### Adjusting the thickness of a film with (111) faces to set the band gap of Li2O (antifluorite)

For Li2O (antifluorite), the aim was to find the thickness of a film with (111) faces at which the band gap came to 3.169 eV, to within 0.003 eV. This was done by calculations with revPBE, using FLEUR. Relaxation of the crystal structures had been carried out earlier, with PBE. Only the settings 5.3, 10.7, 16 and 21.4 Å were open to calculation.

A first run was made at 10.7 Å. It gave 3.143 eV. The value was too low. Since one run alone did not indicate the direction, a second one followed at 16 Å, giving 3.159 eV. The change had been in the right direction but too small. A run further on, at 21.4 Å, gave 3.167 eV. Since the value was within the tolerance, the search concluded, having required three runs in all.

All calculations mentioned in this section appear below, listed in the sequence in which they were run.

```
thickness (Å)  band gap (eV)
10.7                   3.143
16                     3.159
21.4                   3.167
```